**Finding the pressure at which Cl (Cmce) reaches a target lattice parameter a**

We want the pressure at which Cl (Cmce) has a lattice parameter a of 6.7182 Å. A tolerance of 0.0500 Å is allowed. The runs use HSE06+D3 in VASP 6.6.1. The setting is limited to a fixed set. It can take 0, 1.5, 3 and 6 GPa, and nothing in between.

First run: 3 GPa. Result: 5.9643 Å.

The current result is too low. We know that pressure usually shortens the lattice parameters. So we move to 0 GPa. The result there is 6.7528 Å.

That is close enough to 6.7182 Å. We stop here.